Which of 12 crystals that contain indium has a minimum optical phonon frequency of 136.07 cm⁻¹, within 3.00 cm⁻¹? We calculate the minimum optical phonon frequency one candidate at a time with PBE in VASP.

From earlier calculations, the volume per atom is already known for every candidate:

```json
[
  {"candidate": "LuInN2 (P4/mmm)", "volume per atom (Å³)": 13.298},
  {"candidate": "MgAlInO4 (R3m)", "volume per atom (Å³)": 11.519},
  {"candidate": "AlGaIn2Sb4 (Pmm2)", "volume per atom (Å³)": 33.240},
  {"candidate": "InCuSeS (Cc)", "volume per atom (Å³)": 23.583},
  {"candidate": "Ga2InSb3 (Imm2)", "volume per atom (Å³)": 32.070},
  {"candidate": "Lu3InN (Pm-3m)", "volume per atom (Å³)": 20.511},
  {"candidate": "Li5InP (P4/mmm)", "volume per atom (Å³)": 17.743},
  {"candidate": "Al3InP4 (P-43m)", "volume per atom (Å³)": 22.090},
  {"candidate": "YInN2 (P-4m2)", "volume per atom (Å³)": 17.224},
  {"candidate": "ScInN2 (P4/nmm)", "volume per atom (Å³)": 12.309},
  {"candidate": "Al3InN4 (P3m1)", "volume per atom (Å³)": 11.902},
  {"candidate": "InBN2 (P3m1)", "volume per atom (Å³)": 10.737}
]
```

In earlier results for crystals that contain indium, the ones whose volume per atom is larger mostly have a minimum optical phonon frequency that is lower, so the volume per atom is a useful guide here.

First up is AlGaIn2Sb4, with a minimum optical phonon frequency of 43.34 cm⁻¹. Too low a value calls for a smaller volume per atom. The candidate InBN2, with 10.737 Å³, is calculated next and gives 137.21 cm⁻¹. That matches the target of 136.07 cm⁻¹, and the search ends after two runs.